# Search over the pressure for a target lattice parameter a of Ni6Pt2Si7Ge (Pm)

We searched for the pressure that brought the lattice parameter a of Ni6Pt2Si7Ge (Pm) to 5.072 Å, within 0.006 Å, using PET-OMAD-S calculations performed with UPET 0.3.1. The grid of settings comprised 0, 5, 10 and 15 GPa only.

At 0 GPa, the initial calculation yielded 5.194 Å.

The result was too high. It is known that pressure usually shortens the lattice parameters. The search therefore moved to 10 GPa, and this run gave 5.111 Å.

A straight line through the last two runs reached the target at about 14.7 GPa. The nearest available setting was 15 GPa, which gave 5.073 Å.

The result met the target of 5.072 Å within the tolerance, so no further runs were made.